Out of 10 crystals that contain indium, which has an effective electron mass of 0.259 mₑ, within 0.007 mₑ? I computed candidates one after another with PBEsol in SIESTA. Earlier calculations give the band gap of each candidate:

| candidate | band gap (eV) |
|---|---|
| LiInO2 (R-3m) | 2.2 |
| GaInBi2O6 (P-6m2) | 1.2 |
| ScIn3O6 (R32) | 2.1 |
| Sc2AlInN4 (Pmmm) | 0.7 |
| ScAlIn2O6 (R3) | 2.5 |
| ScGaIn6O12 (R3) | 1.7 |
| Mg2GaIn3O8 (R-3m) | 1.8 |
| Al5InSb4As2 (P3m1) | 0.3 |
| Y3Al4InO12 (R3) | 3.5 |
| KInTe2 (I4/mcm) | 0.9 |

Among crystals that contain indium, those with a larger band gap have mostly had a larger effective electron mass in earlier results. That guides which candidate to try.

I started with ScGaIn6O12. Its effective electron mass comes out as 0.204 mₑ.

Fell short. Next, LiInO2, whose band gap is larger at 2.2 eV, gives 0.310 mₑ.

A straight line through the last two results puts the target at a band gap of about 2.0 eV. Closest among those left is ScIn3O6 (2.1 eV), which gives 0.256 mₑ.

This crystal fits, so the search stops.